The search covers 9 crystals that contain arsenic and seeks a minimum direct gap of 3.4 eV, within 0.2 eV. Each step is one GLLB-SC calculation in GPAW. All calculations use structures relaxed earlier with r2SCAN+D3(BJ).

Already known for every candidate is its mean atomic mass:

```
candidate    structure  mean atomic mass (u)
AsF5          P6_3/mmc                 28.32
As2O3            Fd-3m                 39.57
SbAsI6              R3                119.76
AsPO4             Pnma                 28.32
Hg3AsSe3SI      P6_3mc                119.17
AsCl3       P2_12_12_1                 45.32
AsSI              Pnma                 77.96
AsI3               R-3                113.91
AlBAs2            Pmm2                 46.91
```

In earlier results for crystals that contain arsenic, mean atomic masses and minimum direct gaps mostly move in opposite directions. A higher mean atomic mass thus suggests a smaller minimum direct gap. SbAsI6 is calculated first and gives 3.0 eV. Since the value is too low, the next candidate has a lower mean atomic mass: AsI3, with 113.91 u. Result: 3.4 eV. The search is over: this is the crystal sought. Total: two runs.